# Search among crystals of space group C2 for a target maximum zone-centre phonon frequency without LO shift

Sought: one of 12 crystals of space group C2 with a maximum zone-centre phonon frequency without LO shift of 1112.9 cm⁻¹, within 40.0 cm⁻¹. Candidates are calculated one at a time with PBEsol in VASP 6.6.1. Earlier calculations provide the mean nearest-neighbour distance listed below for each candidate.

| candidate | mean nearest-neighbour distance (Å) |
|---|---|
| Te8O | 2.61 |
| NaLi3H8N4 | 1.31 |
| Te8Se | 2.83 |
| MgAlInTe2S2 | 2.43 |
| Te8S | 2.77 |
| YScSi2O7 | 1.73 |
| Li4YTaO6 | 2.04 |
| Al8Sb4As3P | 2.49 |
| AlIn4As3N2 | 2.22 |
| BiSbTe2Se | 2.83 |
| Si2CO6 | 1.49 |
| LaYSi2O7 | 1.76 |

Earlier results for crystals of space group C2 show that a larger mean nearest-neighbour distance mostly goes with a lower maximum zone-centre phonon frequency without LO shift. This guides the choice of candidates.

For Te8O, the first candidate, the maximum zone-centre phonon frequency without LO shift is 425.9 cm⁻¹.

The value falls short of the target, so the next candidate has a smaller mean nearest-neighbour distance. AlIn4As3N2, at 2.22 Å, gives 623.7 cm⁻¹.

The result lies below the target, so LaYSi2O7 is tried next, as its mean nearest-neighbour distance is smaller (1.76 Å). It gives 993.7 cm⁻¹.

Drawing a straight line through the two most recent results points to a mean nearest-neighbour distance of roughly 1.61 Å. Among the candidates left, YScSi2O7 lies closest, at 1.73 Å, and its calculation returned 1053.5 cm⁻¹.

The value lies below the target, so Si2CO6 is chosen for its smaller mean nearest-neighbour distance, 1.49 Å. It yields 1165.7 cm⁻¹.

No crystal met the search. The wanted mean nearest-neighbour distance, inferred from the results and the rule guiding the search, lies between 1.49 Å and 1.73 Å. No remaining candidate has a value in that range. The result nearest to it was Si2CO6's, 1165.7 cm⁻¹.